### A target mean nearest-neighbour distance among crystals of space group Cc

Which of 11 crystals of space group Cc has a mean nearest-neighbour distance of 2.287 Å, within 0.040 Å? Candidates are calculated one at a time with PBE in GPAW. Candidates and their known mean atomic mass:

```
candidate,mean atomic mass (u)
SiC3,16
SiSnN2O,38
BaSeS,83
Ga2Te3,104
Ga3AsP2,58
CO2,15
SnO2,50
Ge2CSO,41
Zn3BeTe4,89
SiO2,20
GeO2,35
```

Guiding the choice: in earlier results for crystals of space group Cc, those with a higher mean atomic mass mostly had a larger mean nearest-neighbour distance. A first calculation on GeO2 returns 1.775 Å. The result lies below the target, so the search moves to a higher mean atomic mass. Ga3AsP2, at 58 u, gives 2.415 Å. The linear estimate from the last two results is a mean atomic mass of about 53 u. Of the crystals left, SnO2, at 50 u, is nearest, and it gives 1.955 Å. No crystal found for the target of 2.287 Å. According to the guiding rule and the results collected, a suitable crystal would have its mean atomic mass somewhere from 50 u to 58 u. None of the remaining untried candidates has a mean atomic mass in that window. Closest was Ga3AsP2, at 2.415 Å.